The question is which strain along [010] under uniaxial stress brings the volume per atom of SnSeS (C2/m) to 24.167 Å³, within 0.020 Å³. Calculations with PET-OMat-S+D3(BJ) in UPET answer it. The set of possible settings is limited to -2.25, -1.5, -0.75 and 0 %.

At 0 %, the first result is 24.298 Å³. So far the result is too high. Since stretching a crystal usually gives it more volume, the next setting is -1.5 %. It gave 24.128 Å³.

The runs at -1.5 % and 0 % bracket the target. So -0.75 %, in between, comes next. It gives 24.215 Å³. No available setting hits 24.167 Å³ within the tolerance. The target lies between the results for -1.5 % and -0.75 %. The closest is -1.5 %, with 24.128 Å³. Interpolating linearly between -1.5 % and -0.75 % gives about -1.16 %.